One of 8 crystals of space group Cmmm is to be found whose density is 6.1 g/cm³, to within 0.1 g/cm³. PBEsol calculations in VASP treat one candidate at a time. For all candidates, the mean atomic mass is already available:

```
candidate  mean atomic mass (u)
TiSi                         38
ZnO                          41
TiMo                         72
Si3SnO8                      28
LiTi2P3                      33
BaBe2Te3                     90
VCr                          51
ZnCd2Te3                    112
```

In earlier results for crystals of space group Cmmm, mean atomic masses and densities mostly rise together. A higher mean atomic mass thus suggests a higher density.

TiSi is calculated first and gives 4.5 g/cm³. Since the value is too low, the next candidate has a higher mean atomic mass: BaBe2Te3, with 90 u. Result: 5.4 g/cm³. The value falls short of the target, so the choice moves to a higher mean atomic mass. ZnCd2Te3 (112 u) gives 6.1 g/cm³. The search is over: this is the crystal sought. Total: three runs.